This search goes through 15 films that contain tellurium, calculating the ionisation energy of each in turn with PBE in VASP, until one reaches 5.666 eV within 0.050 eV. The mean nearest-neighbour distance of each candidate is known from earlier calculations, as listed below.

```
candidate          crystal structure                     film  mean nearest-neighbour distance (Å)
Cd3TeSe2(110)                      –  13 Å, Te at the surface                                 2.67
MgCd2Te2Se(11-20)               P3m1                    6.8 Å                                 2.69
TeO3(11-20)                     R-3c                   12.6 Å                                 1.92
RuTe2(001)                      Pa-3                   12.9 Å                                 2.61
Hf5Te4(001)                     I4/m                    3.8 Å                                 2.82
Cd2HgTe3(100)                  I-4m2                    4.7 Å                                 2.79
MgZnTe2(11-20)                  P3m1                    8.9 Å                                 2.67
MgZnCd2Te4(010)                   Cm                    6.9 Å                                 2.73
GeSnSb2Te5(010)                   Cm                   12.4 Å                                 2.85
Zn4CdTeS4(11-20)                 R3m                    6.0 Å                                 2.35
GeTe(11-20)                      R3m                    8.4 Å                                 2.81
Pb2TeS(110)                   P4/mmm                    6.3 Å                                 2.87
ZnCd3HgTe5(11-20)                R3m                    6.9 Å                                 2.77
Hg3TeSe2(010)                   Imm2                   13.6 Å                                 2.68
Bi2Sb2Te3Se3(010)                 Cm                    4.2 Å                                 2.70
```

The choice is guided by earlier results for films that contain tellurium: where the mean nearest-neighbour distance is larger, the ionisation energy is mostly lower.

For ZnCd3HgTe5(11-20), the first candidate, the ionisation energy is 5.219 eV. Too low. Turning to a smaller mean nearest-neighbour distance, the next candidate is Cd3TeSe2(110) (2.67 Å), which gives 5.270 eV. With the value too low, RuTe2(001) is tried next for its smaller mean nearest-neighbour distance of 2.61 Å. Result: 4.838 eV. The result for RuTe2(001) moved away from the target, against the rule of thumb, so mean nearest-neighbour distance is not all that counts. The search goes on. Since the result falls short of the target, Zn4CdTeS4(11-20) follows, with a smaller mean nearest-neighbour distance of 2.35 Å, and yields 5.678 eV. That matches the target of 5.666 eV, so this is the crystal the search was looking for. Total: four runs.